This section locates, by PBE calculations in VASP, the biaxial strain in the (0001) plane for which the minimum direct gap of Al4GaAs4P (R3m) equals 1.142 eV within 0.020 eV. Calculations are available only at -2, -1, 0, +1 and +2 %.

At +2 %, the first calculation yields 0.988 eV. Because the first run, at the end of the range, produced a value below the target, the search continued on the only side left. The run at 0 % gave 1.246 eV. Drawing a straight line through the last two results gives about +0.8 % for the target. At +1 %, the nearest setting available, the result is 1.145 eV. This result lies within the tolerance, which ends the search after three runs.